## Finding the share of S replaced by Te that gives NbAg3S4 (P-43m) a chosen volume per atom

The question here is at which share of S replaced by Te the volume per atom of NbAg3S4 (P-43m) comes within 0.200 Å³ of 29.928 Å³. I answered it with PET-OMAD-S calculations in UPET. My runs can be set up at 0, 25, 50 and 75 % and nowhere else.

At 25 %, the first run gives 27.080 Å³.

Since the result is too low and one run cannot show the direction, I ran a second calculation at 75 %. The result is 29.853 Å³. This meets the target: at 75 % the result is 29.853 Å³, after two runs in all.